We look for the share of K replaced by Cs that brings the density of KI (rock salt) to 3.869 g/cm³, to within 0.030 g/cm³, calculating with PBEsol in VASP. Calculations were possible only at 0, 25, 50, 75 and 100 %.

Our first run is at 75 %, and it comes out at 3.676 g/cm³.
Since the value is too low and one run leaves the direction open, we add a run at 25 %, giving 3.333 g/cm³.
Wrong direction, so we switch to 100 % on the other side and get 3.858 g/cm³.
The result is within the tolerance, so the search is complete after three runs in total.